Using the unnamed code with PBEsol, we locate the biaxial strain in the (0001) plane at which BSbN2 (R3m) reaches a Fermi velocity of 5.041 ×10⁵ m/s to within 0.010 ×10⁵ m/s. The available settings are limited to -2.4, -1.6, -0.8 and 0 %.

At −2.4 %, the first calculation yields 5.220 ×10⁵ m/s.

Because the first run already sits at the end of the available range and its result is too high, the search continues on the one remaining side with −1.6 %, which yields 5.135 ×10⁵ m/s.

The last two runs define a straight line that meets the target at about −0.72 %. We therefore calculate at −0.8 %, the nearest option, which gives 5.047 ×10⁵ m/s.

This satisfies the tolerance, and the search concludes.